Here I determine, with PET-OMat-S calculations in UPET 0.3.1, the biaxial strain in the (0001) plane at which ZnCdO2 (R3m) has a maximum zone-centre phonon frequency without LO shift of 524.2 cm⁻¹ within 1.0 cm⁻¹. The available settings are -1, 0, +1 and +2 %, and I have no runs between them.

I start at 0 %, which gives 515.4 cm⁻¹.

This is below the target, and one run does not show which way to move. A second run at -1 % gives 524.1 cm⁻¹.

That is close enough to the target of 524.2 cm⁻¹, and the search ends here.